## Finding a target band gap on the k-point mesh among crystals that contain cobalt

This search goes through 13 crystals that contain cobalt to find one with a band gap on the k-point mesh of 1.3 eV within 0.1 eV. Candidates are calculated one by one using PBE+U in VASP. Gaps under 0.1 eV are given as zero. For each candidate, the formation energy is known from previous calculations:

```
candidate    structure  formation energy (eV/atom)
Li2CoBiO4           Cm                      -1.655
LiCoPO4           Pnma                      -2.377
VCdCoO4           Pmmn                      -1.779
BaScCoF7          C2/c                      -3.658
NdTbCo2O6       Pmc2_1                      -2.601
Eu3Dy5Ga3Co     P6_3mc                      -0.234
Co3BiF12         Im-3m                      -2.282
Na2CoSn2O6        Fdd2                      -1.814
Sr3CoSi2O8        C2/c                      -3.105
CoAg3O3       P4_2/mnm                      -0.560
CaNdCoO4          Cmcm                      -2.757
NbCoCuO4        P4_122                      -1.969
Co3Bi4O6F6          P1                      -2.026
```

Among crystals that contain cobalt, a higher formation energy mostly goes with a smaller band gap on the k-point mesh, according to earlier results. That helps us decide which candidate to try.

The search begins with LiCoPO4. Its band gap on the k-point mesh is 3.0 eV. That is too high, so we move to a crystal with a higher formation energy: Li2CoBiO4, at -1.655 eV/atom. It gives 0.0 eV. A linear estimate from the last two results points to a formation energy of roughly -1.968 eV/atom. The closest candidate left is NbCoCuO4, at -1.969 eV/atom, which gives 0.6 eV. The last two results give a linear estimate of about -2.335 eV/atom for the formation energy. Of the crystals still left, Co3BiF12 is closest at -2.282 eV/atom. Its result is 1.3 eV. This is the one we were looking for, found after four runs.